Shear strain between [11-20] and [0001] as a means to set the minimum direct gap of HfSe2 (CdI2 type)

For HfSe2 (CdI2 type), the minimum direct gap is to reach 1.73 eV, within 0.01 eV. The shear strain between [11-20] and [0001] needed for this is found with r2SCAN+rVV10 calculations in VASP 6.6.1. The available runs are limited to 0, +1.5, +3 and +4.5 %.

The search starts at +1.5 %. This gives 1.76 eV. This lies above the target. To find the direction, a second run is made at +4.5 %. The result is 1.70 eV.

A straight line through the last two runs reaches the target at about +3.0 %. The nearest setting available is +3 %. It gives 1.73 eV. With this, the target is reached. Three runs were needed in total.